Using PBE+D3(BJ) in VASP 6.6.1, we calculate the maximum zone-centre phonon frequency without LO shift of 9 crystals that contain sulfur one by one until one comes within 6.00 cm⁻¹ of 357.84 cm⁻¹. For each candidate, the volume per atom is already known from earlier calculations:

| candidate | structure | volume per atom (Å³) |
|---|---|---|
| In2SeS | P-6m2 | 27.914 |
| SiS2 | rutile | 17.001 |
| Cu2WS4 | P-42m | 20.938 |
| ZrSn2S6 | P-3m1 | 22.250 |
| GaAgSeS | Amm2 | 20.158 |
| CuS | P4/nmm | 16.249 |
| HfMoS4 | P-6m2 | 19.179 |
| ZnSnS2 | Cm | 21.051 |
| Mo2TeS3 | P3m1 | 18.763 |

The choice is guided by a trend seen in earlier results for crystals that contain sulfur: the ones with a larger volume per atom mostly have a lower maximum zone-centre phonon frequency without LO shift.

The first candidate, SiS2, gives 519.83 cm⁻¹. The result is above the target, so we move to a larger volume per atom and try ZrSn2S6, at 22.250 Å³. It gives 355.25 cm⁻¹. This is close enough to the target of 357.84 cm⁻¹, so the search ends with this crystal after two runs.